The task is to find which of 13 crystals with the antifluorite structure comes to a density of 8.67 g/cm³, allowing 0.20 g/cm³. The candidates are calculated with PBE in VASP, one at a time.

The mean atomic mass of each candidate is already known and is listed in the table below.

```
candidate	mean atomic mass (u)
Li2O	10.0
Zr2Ta	121.1
Ti2In	70.2
Co2S	50.0
Ni2Ru	72.8
Pt2S	140.7
Ti2Co	51.6
Y2As	84.2
Si2As	43.7
Pd2Ge	95.2
Ni2Cu	60.3
Co2Te	81.8
Ba2S	102.2
```

For crystals with the antifluorite structure, previous calculations suggest that a higher mean atomic mass usually goes together with a higher density. The search made use of this trend.

The first candidate is Pt2S, and its density comes out as 13.91 g/cm³. The result lies above the target, so Co2Te is tried next, as its mean atomic mass is lower (81.8 u). It gives 8.68 g/cm³. Since this lies within the tolerance, this crystal is the one being searched for.